For Ta6NbC7 (R-3m), we look for the pressure at which the lattice parameter c comes to 53.561 Å within 0.020 Å. All runs use PBEsol and are done in VASP 6.6.1. Runs can be done at 0, 3, 6 and 9 GPa, but not at any setting in between or beyond.

At 0 GPa, the first result is 53.876 Å.

Physics helps here: pressure usually shortens the lattice parameters. As the current value is too high, we move to 6 GPa. The result is 53.571 Å. That is close enough to the target of 53.561 Å, so the search ends after two runs.